Calculations with PBEsol in VASP are used to determine the biaxial strain in the (110) plane at which TbTe (rock salt) attains a volume per atom of 29.7 Å³, to within 0.1 Å³. The search is confined to the settings -2, -1, 0, +1 and +2 %, since these are the only ones at which a run can be made.

Starting at 0 %, one obtains 29.0 Å³. It is known that stretching a crystal usually gives it more volume. With the current value too low, this fixes the side on which the search must continue, and the run with +2 % returned 29.7 Å³. With this value inside the tolerance, the search comes to an end.